The question here is which biaxial strain in its plane gives PdPtSe2S2 (single layer) a mean nearest-neighbour distance of 2.2874 Å, within 0.0009 Å. It is answered by a series of PET-MAD-S 1.6 calculations in UPET. Calculations are available only at the settings -0.8, 0, +0.8 and +1.6 %.

At 0 %, the first calculation yields 2.2748 Å. The value so far is too low. Since stretching a crystal usually moves its atoms apart, the next run used +0.8 %, which gave 2.2809 Å. A linear estimate from the last two results places the target near +1.65 %. The closest setting that can be used is +1.6 %, and it yields 2.2875 Å. That result is within the tolerance, and the search is complete after three runs.